Screening crystals of space group R3m that contain selenium by Young's modulus

Among 12 crystals of space group R3m that contain selenium, I look for one with a Young's modulus of 50 GPa, allowing 1 GPa either way. Each candidate is calculated separately with SevenNet-0+D3(BJ) in SevenNet. From earlier calculations I already know the volume per atom of each candidate:

```
candidate     volume per atom (Å³)
Zn5Te2Se2S                    24.1
Mg2Zn3Cd2Se7                  25.3
In2Sb2Te5Se                   29.8
Bi2Se3                        28.4
AlHgAsSe                      25.5
ScSb3Te3Se3                   28.1
InSb3Te4Se2                   29.2
MnCdSe2                       26.8
ZnAlAsSe                      22.6
Zn2Cd2SeS3                    23.0
GaInSe2                       27.3
InSe                          29.8
```

I choose the next candidate using a trend from earlier results: in crystals of space group R3m that contain selenium, a larger volume per atom mostly comes with a lower Young's modulus.

The first candidate is InSe. Its Young's modulus comes out as 20 GPa.

That is too low, so I turn to a crystal with a smaller volume per atom: Zn5Te2Se2S, whose volume per atom is 24.1 Å³. It gives 50 GPa.

With this crystal I have found the one with 50 GPa, after two runs in all.